### The biaxial strain in the (001) plane required for a set density in Cu2ZnSnSe4 (I-42m)

Problem: find the biaxial strain in the (001) plane for which the density of Cu2ZnSnSe4 (I-42m) equals 5.83 g/cm³ within a tolerance of 0.01 g/cm³. Calculations use LDA in VASP 6.6.1. Consider only -1.6, -0.8, 0, +0.8 and +1.6 %, since runs at any other setting are not possible here.

The first run, at -1.6 %, gives 5.97 g/cm³. The value so far is too high. Since stretching a crystal usually lowers its density, the next setting is -0.8 %. It gives 5.93 g/cm³. Right direction, too small a step. At 0 % the calculation gives 5.90 g/cm³. From the last two runs, a linear estimate gives +1.87 %. The run at the nearest setting, +1.6 %, yields 5.83 g/cm³. The tolerance is satisfied, and the search is complete.